# The formation energy across crystals that contain beryllium and the search for a target value

Among 10 crystals that contain beryllium, which one reaches a formation energy of -0.46 eV/atom, within 0.09 eV/atom? We calculate the formation energy with r2SCAN+D3(BJ) in the unnamed code, candidate by candidate.

The candidates and their known mean atomic mass:

```
candidate           mean atomic mass (u)
BeCu2GeTeSe3 (P1)                   71.7
BeCu2GeTe3Se (P1)                   83.8
BeHg4Te4Se (R3m)                   140.1
BeCdSn2P4 (I-4)                     60.3
BeSnP2 (I-42d)                      47.4
BeO (P4_2/mnm)                      12.5
BeCu2GeTe2Se2 (C2)                  77.7
BeCu2GeSe4 (I-4)                    65.6
BeCu2GeTe4 (I-4)                    89.9
Na2Be2O3 (P2_1/c)                   16.0
```

We know something from earlier results. In crystals that contain beryllium, the formation energy is mostly higher when the mean atomic mass is higher. The search uses this.

1. The search begins with BeCu2GeTe4, which gives -0.18 eV/atom.
2. We are above the target. We pick a crystal with a lower mean atomic mass. That is BeCu2GeTe3Se, with 83.8 u, and it gives -0.23 eV/atom.
3. The last result is too high. So the next candidate has a lower mean atomic mass: BeCu2GeTe2Se2, at 77.7 u. It gives -0.28 eV/atom.
4. Too high. The next choice is BeCu2GeSe4, whose mean atomic mass is lower, at 65.6 u. Its result is -0.44 eV/atom.

This crystal is the one sought. The search took four runs.